## Searching crystals that contain nickel for a set Young's modulus

Which of 11 crystals that contain nickel had a Young's modulus of 183.20 GPa, within 6.00 GPa? We calculated one candidate after another with SevenNet-0 in SevenNet.

Each candidate's volume per atom, taken from earlier calculations, is given in the table.

| candidate | volume per atom (Å³) |
|---|---|
| MnAl4Ni (I4/mmm) | 15.390 |
| Zr2HfNi3Sn3 (Imm2) | 19.340 |
| Co2NiRuSi8 (C2/m) | 13.556 |
| CoNiAsP (P-3m1) | 13.099 |
| Al2NiPd (P2_1/m) | 13.503 |
| InNiAu2 (I-4m2) | 17.104 |
| In4Ni3Cu2Ag2Pd5 (Cm) | 15.726 |
| Co3Ni3Mo2 (P4mm) | 11.794 |
| Co2Ni3Pd3Ge8 (Pm) | 14.562 |
| CoNi2Rh3 (R32) | 12.748 |
| ZrCoNiSi2 (I-4m2) | 13.727 |

Earlier results for crystals that contain nickel showed that those with a larger volume per atom mostly had a lower Young's modulus, and this guided the choice.

First, ZrCoNiSi2 was calculated and gave 133.50 GPa.

This was too low, so the next candidate had a smaller volume per atom: Co3Ni3Mo2, at 11.794 Å³. It gave 204.38 GPa.

From a straight line through the two latest results, the target lay near a volume per atom of 12.372 Å³. We took CoNi2Rh3, at 12.748 Å³, and obtained 186.16 GPa.

This was the crystal the search had been looking for, found after three runs.